This search asks which biaxial strain in the (001) plane gives K6ZnCdH10 (I-42m) a volume per atom of 17.71 Å³, to within 0.05 Å³. Each step is an r2SCAN calculation in VASP 6.6.1. Only the settings -2, -1, 0, +1 and +2 % are available for calculation.

The search opens at 0 % with a result of 17.96 Å³. The current value is too high. It is known that stretching a crystal usually gives it more volume, so the search shifts to -2 % and finds 17.49 Å³.

Drawing a straight line through the two latest points puts the target near -1.1 %. At -1 %, the nearest setting we can use, the value is 17.72 Å³. With 17.72 Å³ at -1 %, the search reaches its goal of 17.71 Å³ after three runs.